Goal: find, among 9 crystals of three elements, a crystal whose band gap is within 0.200 eV of 5.183 eV. The band gap of each candidate is calculated separately with LDA in Quantum ESPRESSO. Lattice parameters and atomic positions were fixed at the values from a PBE relaxation.

Already available is the mean atomic mass of every candidate, as shown below.

| candidate | structure | mean atomic mass (u) |
|---|---|---|
| KNa2S3 | Amm2 | 30.21 |
| Sc3InN4 | C2/m | 38.21 |
| MgSiO3 | R3c | 20.08 |
| LiGaF4 | R-3m | 25.44 |
| ZrSiO4 | I4_1/a | 30.55 |
| InCu3O2 | P2 | 56.24 |
| ZrHf3O8 | Amm2 | 62.89 |
| Be2HgS3 | P6_3mc | 52.47 |
| TaNbN2 | Ama2 | 75.47 |

For crystals of three elements, earlier results indicate that the band gap is mostly smaller where the mean atomic mass is higher. The choice of candidates follows this trend.

1. We start with ZrHf3O8: 4.341 eV.
2. The result falls short of the target. Moving to a lower mean atomic mass, we take Be2HgS3 (52.47 u), which gives 0.872 eV.
3. For Be2HgS3, the rule of thumb fails: the result moved away from the target. The mean atomic mass alone does not settle the matter, so the search goes on. To bring the value up, MgSiO3 is chosen for its lower mean atomic mass of 20.08 u. It yields 5.054 eV.

This is the crystal the search was looking for.